Our question concerns GaAlN2 (P3m1): what biaxial strain in the (0001) plane brings its volume per atom to 11.438 Å³, give or take 0.020 Å³? To find out, we run PET-OMat-S calculations in UPET 0.3.1. Only 0, +0.75, +1.5 and +2.25 % are available as settings for the runs, and any answer must be chosen from among them.

At +2.25 %, where we start, the calculation gives 11.576 Å³. Since the value is too high and stretching a crystal usually gives it more volume, there is no need to test settings on the other side. The next run, at +1.5 %, produces 11.446 Å³. Since the value now falls within the tolerance, no further runs are needed, and the search finishes after two runs.